The strain along [001] under uniaxial stress at which the band gap of Sn3SeS2 (C2/m) reaches 0.275 eV, within 0.006 eV, is sought here by calculations with rev-vdW-DF2 in VASP 6.6.1. The settings considered here are restricted to -1, 0, +1 and +2 %.

The first run, at 0 %, yields 0.199 eV. Since the value is too low and the direction of change is not yet known, a second calculation is carried out at -1 %, yielding 0.165 eV. A linear estimate from the last two runs places the target near +2.2 %. The closest setting available is +2 %, and it yields 0.275 eV. This lies within the tolerance, and the search was concluded after three runs.